I am looking for a crystal among 12 crystals that contain barium whose band gap is 3.3 eV, give or take 0.1 eV. Each candidate is calculated separately with TASK in GPAW 26.7.0. All structures used here had already been relaxed with HSE06. I start from the mean atomic mass, which is available for all candidates:

```
candidate                  mean atomic mass (u)
Ba4BiPS (I4mm)                              117
BaMoO4 (I4_1/a)                              50
Ba3Se2S (Immm)                              100
Ba5TeSe4 (I4/m)                             113
BaSnO3 (cubic perovskite)                    61
Ba2TaAsO6 (Fm-3m)                            63
BaSrSnO4 (Cmc2_1)                            58
BaZrN2 (P4/nmm)                              64
Ba2TaBiO6 (R-3)                              76
Ba4BiPSe (I4mm)                             124
Ba2TaAlO6 (Fm-3m)                            58
Ba2SnO4 (I4/mmm)                             65
```

Earlier results for crystals that contain barium show that those with a higher mean atomic mass mostly have a smaller band gap. This relation guides the choice among the candidates.

I began with Ba2TaBiO6. Its band gap comes out as 3.5 eV. Above the target, so next comes Ba3Se2S, whose mean atomic mass is higher at 100 u. It gives 3.5 eV. That is too high, so the next candidate should have a higher mean atomic mass. I chose Ba5TeSe4, whose mean atomic mass is 113 u. It gives 3.3 eV. That is within tolerance of the target, so this is the crystal the search was for.